Here the goal is a transverse speed of sound of 4.09 km/s, to within 0.07 km/s, among 11 crystals that contain indium. I did the calculations one by one with PBEsol in the unnamed plane-wave code. I collected the volume per atom of the candidates from earlier calculations in this table:

```
candidate              volume per atom (Å³)
InCuSn (half-Heusler)                 21.03
InP (zinc blende)                     25.39
In4CoPd (P4/mmm)                      20.17
BaInIO2 (Cmcm)                        25.17
NaIn3Ag2S6 (C2/m)                     19.62
Al2In4AsP5 (Pmm2)                     24.02
Li2InBS4 (I-4)                        18.46
NaInS2 (Pna2_1)                       26.69
Al4GaInAs2P4 (C2)                     21.92
Zn2AlInO5 (P6_3/mmc)                  11.36
Sc2AlInO6 (R3)                        11.03
```

Among crystals that contain indium, a larger volume per atom has mostly gone with a lower transverse speed of sound in earlier results. I relied on that when picking candidates. The first candidate is Al2In4AsP5, and its transverse speed of sound comes out as 2.86 km/s. That is too low. The next candidate has a smaller volume per atom. It is Li2InBS4, at 18.46 Å³, and it gives 2.78 km/s. That result for Li2InBS4 goes against the trend, so the volume per atom alone doesn't decide it. I continued from this point. To bring the value up, Sc2AlInO6 is chosen for its smaller volume per atom (11.03 Å³). Result: 4.07 km/s. So this crystal is the answer, after three runs.